**Selecting from indium-doped crystals that contain phosphorus on the basis of change in volume per atom**

Among 12 indium-doped crystals that contain phosphorus, the aim is to find one with a change in volume per atom of 1.427 %, within 0.060 %, by calculating the change in volume per atom with MACE-MPA-0 in MACE for one candidate after another.

Values of the distance to the site's neighbours for all candidates are available from earlier calculations and appear below.

| candidate | crystal structure | defect | mean distance to neighbours (Å) |
|---|---|---|---|
| CdSnP2 | R3m | In-doped, cell of 28 atoms | 2.623 |
| Ga2AsP | R3m | In-doped, cell of 32 atoms | 2.593 |
| Al5GaAs2P4 | P3m1 | In-doped, cell of 48 atoms | 2.558 |
| Al3GaPN3 | P3m1 | In-doped, cell of 32 atoms | 2.163 |
| MoP | WC type | In-doped, cell of 36 atoms | 2.613 |
| Pd5SnP | P4/mmm | In-doped, cell of 28 atoms | 2.883 |
| Al2AsP | R3m | In-doped, cell of 28 atoms | 2.580 |
| AlGa3P4 | Amm2 | In-doped, cell of 32 atoms | 2.533 |
| Al3Ga3As4P2 | P3m1 | In-doped, cell of 36 atoms | 2.594 |
| GaP | zinc blende | In-doped, cell of 32 atoms | 2.538 |
| MgGeP2 | I-42d | In-doped, cell of 40 atoms | 2.592 |
| GaAlP2 | Pmc2_1 | In-doped, cell of 32 atoms | 2.537 |

Earlier results for indium-doped crystals that contain phosphorus show that those with a larger distance to the site's neighbours mostly have a smaller change in volume per atom, which guides the choice among these candidates.

First comes In-doped Ga2AsP, with a change in volume per atom of 1.623 %. Since the result is too high, the next candidate has a larger distance to the site's neighbours. This is In-doped MoP, at 2.613 Å, and it gives 1.397 %. The crystal thus meets the target within the tolerance, and the search ended.